For Mo (bcc), the question is which share of Mo replaced by Nb gives a density of 9.954 g/cm³, to within 0.080 g/cm³. It is answered with PBEsol calculations in VASP 6.6.1. Only the following settings can be calculated: 0, 25, 50, 75 and 100 %.

A first run at 100 % yields 8.831 g/cm³. An extreme setting was tried first and gave too low a value. The remaining options all lie on one side, so 50 % comes next: 9.630 g/cm³. The straight line through the two most recent runs meets the target at about 30 %. At 25 %, the nearest setting, the result is 10.007 g/cm³. This is within the tolerance, so the search ends.

Each run mentioned above appears in the following table, earliest first.

\begin{tabular}{lr}
\hline
share replaced (\%) & density (g/cm³) \\
\hline
100 & 8.831 \\
50 & 9.630 \\
25 & 10.007 \\
\hline
\end{tabular}